The aim is to identify, among 11 crystals that contain arsenic, a crystal with a volume per atom within 0.50 Å³ of 13.50 Å³. The volume per atom is obtained with AM05 in SIESTA for a single candidate at a time.

The mean atomic mass is already known for each candidate and is listed below:

```
candidate    structure  mean atomic mass (u)
NiAs         NiAs type                  66.8
AlGa2As3         I-4m2                  65.2
Ga4SbAsP2           Pm                  67.2
Ga4InAs5          Imm2                  76.8
AlInAs2          P-4m2                  72.9
Al2GaAsP2           Cm                  43.4
In4As2PN            P1                  81.8
GaInAsP            R3m                  72.6
AgAsO2              C2                  53.7
BAs        zinc blende                  42.9
In4AsP3           Amm2                  78.4
```

The choice follows a trend seen in earlier results for crystals that contain arsenic, in which a higher mean atomic mass mostly goes with a larger volume per atom.

In4As2PN is calculated first and gives 24.45 Å³. Being too high, this result points to a crystal with a lower mean atomic mass. The choice falls on AgAsO2 (53.7 u), which yields 16.65 Å³. The value lies above the target. The search therefore turns to Al2GaAsP2, whose mean atomic mass of 43.4 u is lower, and obtains 21.50 Å³. The result for Al2GaAsP2 moved away from the target, contrary to the rule of thumb. The mean atomic mass is therefore not the only factor, and the search continues. A lower mean atomic mass is called for, as the last value was too high. For BAs, with a mean atomic mass of 42.9 u, the calculation gives 13.84 Å³. This value agrees with the target of 13.50 Å³ within the tolerance, so this crystal is the one sought.